# The work function of films with (110) faces that contain gold: looking for a match

The task is to find, among 11 films with (110) faces that contain gold, one whose work function equals 5.03 eV to within 0.06 eV. Candidates are calculated one after another with PBEsol, using VASP.

The table below lists the candidates together with their mean nearest-neighbour distance, as obtained in earlier calculations.

```
candidate         crystal structure                     film  mean nearest-neighbour distance (Å)
CuAu(110)                    P4/mmm                    6.0 Å                                2.643
AuSn3(110)                   P4/mmm                    4.2 Å                                2.795
AuSn(110)                 CsCl type                    9.9 Å                                2.938
LaAu2(110)                        –   8 Å, Au at the surface                                2.845
In4Au(110)                     Ccce                   11.3 Å                                2.782
Au2W3(110)                        –  11 Å, Au at the surface                                2.710
LuAu(110)                 CsCl type                    9.8 Å                                2.914
AlGaAu(110)            half-Heusler                    6.4 Å                                2.607
LiInCuAu(110)                 F-43m                    4.4 Å                                2.651
InCu2Au3Sn6(110)                  –   7 Å, Cu at the surface                                2.771
TiAuPt2(110)                      –   8 Å, Ti at the surface                                2.700
```

Among films with (110) faces that contain gold, previous calculations indicate that a larger mean nearest-neighbour distance usually goes with a smaller work function. This trend informs which candidate to examine next. Calculated first, AuSn(110) has a work function of 4.36 eV. Since the value is too low, the next candidate should have a smaller mean nearest-neighbour distance. AuSn3(110), with 2.795 Å, gives 4.68 eV. The target should lie near a mean nearest-neighbour distance of 2.639 Å, by a straight line through the last two results. CuAu(110) has 2.643 Å, the nearest value left. The calculation gives 4.99 eV. The result identifies this crystal as the one sought, which concludes the search.